Strain along [111] under uniaxial stress required for a given minimum direct gap in BeS (zinc blende)

Calculations with PBEsol in GPAW 26.7.0 locate the strain along [111] under uniaxial stress that brings the minimum direct gap of BeS (zinc blende) to 5.46 eV, within 0.02 eV. Values exist only at 0, +0.8, +1.6 and +2.4 %, with no intermediate settings.

At +0.8 % the result is 5.42 eV.

The value is too low, and one run does not show which way to go, so 0 % is tried next: 5.52 eV. The target of 5.46 eV lies between the results for the adjacent settings 0 % and +0.8 %, neither of which is within the tolerance. The search therefore ends without a match. The nearest result, 5.42 eV, belongs to +0.8 %, and linear interpolation places the target at about +0.48 %.